Minimum optical phonon frequency of Mg2ZnO3 (P-3m1) as a function of strain along [0001] under uniaxial stress

Calculations with PBE, performed in VASP, are used to determine the strain along [0001] under uniaxial stress at which Mg2ZnO3 (P-3m1) attains a minimum optical phonon frequency of 136 cm⁻¹, within 1 cm⁻¹. Results may be obtained at -3.6, -2.4, -1.2 and 0 %, but not at intermediate or other settings.

Starting at -2.4 %, the calculation gives 139 cm⁻¹. With the value too high and the trend unknown, the next run is placed at 0 %, giving 130 cm⁻¹. Drawing a straight line through the two latest results gives about -1.6 % for the target. The run is made at -1.2 %, the nearest available setting, and yields 136 cm⁻¹. This result lies within the tolerance, and the search ended.